Tuning the volume per atom of Si3Ge5 (R3m) by biaxial strain in the (0001) plane

The aim was to find the biaxial strain in the (0001) plane at which the volume per atom of Si3Ge5 (R3m) came to 21.87 Å³, within 0.08 Å³. The runs used PET-OMat-S in UPET 0.3.1. Only a fixed set of settings was available for the simulations: -1.5, 0, +1.5 and +3 %.

A first calculation at 0 % yielded 22.44 Å³.
The value so far was too high. Since stretching a crystal usually gives it more volume, the next run used −1.5 %, which gave 21.89 Å³.
This matched 21.87 Å³ closely enough, and the search was complete.